We want to find the biaxial strain in the (001) plane at which ZrHfTi2O8 (I-4) has a band gap of 3.09 eV, with a tolerance of 0.01 eV. To do this, we run LDA calculations in VASP at several settings. Keep in mind that a different method, PBE, was used to relax the crystal structures before these calculations were done. The calculations can only be run at the following settings: -2.4, -1.2, 0, +1.2 and +2.4 %.

A first run at 0 % returns 3.02 eV. That is lower than we want. One run alone does not show which way the setting should change, so a second run follows at -2.4 %, giving 3.14 eV. From a linear estimate based on the last two runs, about -1.4 % should reach the target. The closest setting available is -1.2 %, giving 3.09 eV. This result meets the target within the tolerance, so we stopped the search at this point.